Search over biaxial strain in the (111) plane for a target minimum direct gap in InP (zinc blende)

For InP (zinc blende), we look for the biaxial strain in the (111) plane that gives a minimum direct gap of 0.42 eV within 0.01 eV, using PBEsol calculations in VASP. The setup permits runs at -1, 0, +1 and +2 %. No intermediate or further settings enter the calculation.

Starting at +2 %, we find 0.30 eV.

The value from the first run is too low. That run used an extreme setting, so the search moves to the one side left open and tries +1 %. The result is 0.42 eV. The run at +1 % yields 0.42 eV, which lies within the tolerance. The search ends after two runs.